**Screening crystals of space group R-3m for a chosen bulk modulus**

The task is to find which of 8 crystals of space group R-3m has a bulk modulus of 44.22 GPa, within 5.00 GPa. The bulk modulus is calculated for one candidate at a time, with SevenNet-l3i5+D3(BJ) in SevenNet.

The mean nearest-neighbour distance of each candidate is known from earlier calculations. The table lists these values.

| candidate | mean nearest-neighbour distance (Å) |
|---|---|
| SrZn3O4 | 2.224 |
| Sc5Al3N8 | 2.131 |
| NaAsSe2 | 2.776 |
| Ba3Ta2O8 | 2.045 |
| GeSn3Bi4O14 | 2.094 |
| BiSbTeSe2 | 2.910 |
| Mg2AlGa3O8 | 1.958 |
| Sb2S3 | 2.697 |

Among crystals of space group R-3m, a larger mean nearest-neighbour distance mostly goes with a lower bulk modulus. The search uses this to pick candidates.

The first candidate is Sc5Al3N8. Its bulk modulus comes out as 216.38 GPa. This result is too high. A crystal with a larger mean nearest-neighbour distance is therefore next. This is BiSbTeSe2, with a mean nearest-neighbour distance of 2.910 Å. It gives 32.20 GPa. The straight line through the last two results points to a mean nearest-neighbour distance of about 2.859 Å. The next candidate is NaAsSe2, at 2.776 Å. Its value is 45.47 GPa. This is within the tolerance. This crystal is the one sought.